**Matching a required work function within a set of films with (001) faces**

Which of 11 films with (001) faces has a work function of 3.60 eV, within 0.06 eV? The work function is calculated with PBEsol in GPAW, one candidate at a time. The candidates and their mean nearest-neighbour distances, known from earlier runs:

| candidate | crystal structure | film | mean nearest-neighbour distance (Å) |
|---|---|---|---|
| CoIrGe2(001) | P2_1 | 4.8 Å | 2.37 |
| VO2(001) | P4_2/mnm | 7.0 Å | 1.82 |
| GaPd2(001) | Pnma | 15.6 Å | 2.53 |
| Ta2NbV2C5(001) | Immm | 15.3 Å | 2.13 |
| RuSi(001) | P2_13 | 9.4 Å | 2.41 |
| Ti3Si2Ge10(001) | – | 11 Å, Si at the surface | 2.58 |
| VNi2(001) | Immm | 3.8 Å | 2.50 |
| TiSi2(001) | Cmcm | 5.3 Å | 2.48 |
| LaS(001) | rock salt | 5.8 Å | 2.88 |
| MnS2(001) | Fd-3m | 4.7 Å | 2.16 |
| ZrAgGe(001) | I4/mmm | 21.5 Å | 2.73 |

Earlier results for films with (001) faces show that those with a larger mean nearest-neighbour distance mostly have a smaller work function. Used this to choose the next candidate.

Run 1: VNi2(001), with a work function of 5.07 eV. That is above the target. Moved to a larger mean nearest-neighbour distance with LaS(001), at 2.88 Å. Result: 2.37 eV. The last two results, joined by a straight line, meet the target at a mean nearest-neighbour distance of about 2.71 Å. Of the remaining crystals, ZrAgGe(001) (2.73 Å) is closest. It gives 3.60 eV. This is the crystal sought (target 3.60 eV). Search stopped after three runs.